**Matching a target ionisation energy among sheets that contain iodine**

The aim is to find, among 12 sheets that contain iodine, one whose ionisation energy is 6.218 eV within 0.050 eV. Candidates are done one at a time, with LDA in CP2K. The table below gives the band gap of each candidate, taken from earlier calculations.

```
candidate          form  band gap (eV)
GeSnPI     single layer          1.015
YBiI6          2 layers          2.828
TiPbI3Cl3  single layer          1.218
BiSbI6     single layer          2.240
CdI2           3 layers          2.180
SbI3           2 layers          2.011
ZnHgI4     single layer          1.075
Bi2PICl2       2 layers          0.924
InI3       single layer          1.668
ZrI2       single layer          0.418
LaIO           2 layers          3.643
BiI3           2 layers          2.291
```

For sheets that contain iodine, earlier results link band gap and ionisation energy. A larger band gap usually comes with a higher ionisation energy. The next candidate is chosen on this basis.

First comes BiI3, with an ionisation energy of 6.469 eV. The result is above the target, so a crystal with a smaller band gap comes next. This is SbI3, with 2.011 eV. Its result is 6.210 eV. This crystal matches the target. The search ends after two runs.